To find which of 15 crystals that contain lanthanum reaches a volume per atom of 23.51 Å³ within 0.60 Å³, the candidates are calculated one after another with VASP 6.6.1 at the PBEsol level. The table below gives the mean atomic mass of each candidate, which is known beforehand.

```json
[
  {"candidate": "LaAs", "structure": "rock salt", "mean atomic mass (u)": 106.92},
  {"candidate": "LaPrCl6", "structure": "P-6", "mean atomic mass (u)": 61.56},
  {"candidate": "La2ScFeO6", "structure": "P4/mmm", "mean atomic mass (u)": 47.46},
  {"candidate": "La2TiCoS6", "structure": "P4/mmm", "mean atomic mass (u)": 57.70},
  {"candidate": "KLaTiRuO6", "structure": "P4mm", "mean atomic mass (u)": 42.29},
  {"candidate": "LaAlSe3", "structure": "R-3c", "mean atomic mass (u)": 80.56},
  {"candidate": "La2AlGaO6", "structure": "R-3", "mean atomic mass (u)": 47.05},
  {"candidate": "LiLaTi2O6", "structure": "Amm2", "mean atomic mass (u)": 33.76},
  {"candidate": "LaY2Cd3", "structure": "P-3m1", "mean atomic mass (u)": 108.99},
  {"candidate": "La2MoO6", "structure": "I-42m", "mean atomic mass (u)": 52.20},
  {"candidate": "La4Se3S", "structure": "Pm-3m", "mean atomic mass (u)": 103.08},
  {"candidate": "LaTa2CuO7", "structure": "I-4m2", "mean atomic mass (u)": 61.49},
  {"candidate": "LaMn2Co3", "structure": "P6/mmm", "mean atomic mass (u)": 70.93},
  {"candidate": "La2AlGaNi8", "structure": "P-6m2", "mean atomic mass (u)": 70.34},
  {"candidate": "CsLaTi2O6", "structure": "P4/mmm", "mean atomic mass (u)": 46.35}
]
```

Earlier results for crystals that contain lanthanum point to a common trend: where the mean atomic mass is higher, the volume per atom is mostly larger as well. This relation guided the choice of candidates. The search starts with KLaTiRuO6, for which the calculation gives 11.81 Å³. Too low a result leads next to LaAlSe3, whose mean atomic mass of 80.56 u is higher, and the calculation gives 23.28 Å³. The crystal thus satisfies the requirement, and the search concluded after two runs.